The task is to find the biaxial strain in the (001) plane at which Na2AlInSi4O12 (C2) has an effective hole mass of 3.176 mₑ, to within 0.050 mₑ. Calculations with PBE, performed in VASP, provide the answer. Each run must use one of the following settings: -1.2, 0, +1.2 and +2.4 %.

A first calculation is made at -1.2 %. The result is 2.405 mₑ. An extreme setting was tried first. Its result falls short of the target, which leaves settings on one side only. Next: +1.2 %, with 3.143 mₑ. This agrees with the target of 3.176 mₑ within the tolerance, which concludes the search after two runs.